# Selecting among crystals of space group R3m by longitudinal speed of sound

The aim was to identify which of 12 crystals of space group R3m had a longitudinal speed of sound of 5.501 km/s within 0.200 km/s. Candidates were calculated one after the other with MACE-MPA-0 in MACE. The previously known mean atomic mass of the candidates is tabulated below.

| candidate | mean atomic mass (u) |
|---|---|
| CsLiTaNbO6 | 51 |
| Al2Ga5As5P2 | 60 |
| Cu2SiGeAs2S2 | 55 |
| InB4Sb5 | 77 |
| Si13Ge | 31 |
| PtPbTeS | 140 |
| InBP2 | 47 |
| HfSn3Se4S4 | 82 |
| MgZnS2 | 38 |
| Mg5Te4S | 66 |
| Al5P4N | 27 |
| Zn2TeSe | 84 |

Earlier results for crystals of space group R3m showed that those with a higher mean atomic mass mostly had a lower longitudinal speed of sound. This trend guided the choice of candidates.

We began with InB4Sb5, which gave 4.475 km/s. Since the value fell short of the target, the next candidate was chosen with a lower mean atomic mass. The calculation for Al2Ga5As5P2 (60 u) yielded 5.367 km/s. This crystal was accordingly the one sought, and no further candidates were examined after two runs.